**The share of S replaced by Se at which WMoS4 (single layer) reaches a given lattice parameter a**

The runs below search for the share of S replaced by Se that gives WMoS4 (single layer) a lattice parameter a of 3.2099 Å, allowing 0.0050 Å either way. They were done with MACE-MPA-0 in MACE 0.3.16. Calculations exist at 0, 25, 50, 75 and 100 %. Settings in between were not run.

The first run, at 0 %, gives 3.1983 Å. The first run used a setting at one end of the available range, and its value came out too low. Only settings on one side of it remain, so the next run uses 50 %. It gives 3.2553 Å. Since the results at 0 % and 50 % lie on either side of the target, a run is made at 25 % in between. The result is 3.2237 Å. The results for 0 % and 25 % bracket the target of 3.2099 Å. These are neighbouring settings, and neither gives a result inside the tolerance. The best available is 0 %, which gives 3.1983 Å. Drawing a straight line between the two results, the target would be reached at about 11 %.